# Search over the biaxial strain in the (001) plane for a target mean nearest-neighbour distance in ThLaW2B8 (Amm2)

For ThLaW2B8 (Amm2), the biaxial strain in the (001) plane required for a mean nearest-neighbour distance of 2.0678 Å within 0.0009 Å is located by successive r2SCAN runs in the unnamed code. Calculations are available only at the following settings: -1.5, -0.75, 0, +0.75 and +1.5 %.

The first setting, +0.75 %, yields 2.0647 Å. The result so far is too low. Given that stretching a crystal usually moves its atoms apart, +1.5 % is chosen next and yields 2.0679 Å. As this is within tolerance of the target value, no further runs are needed.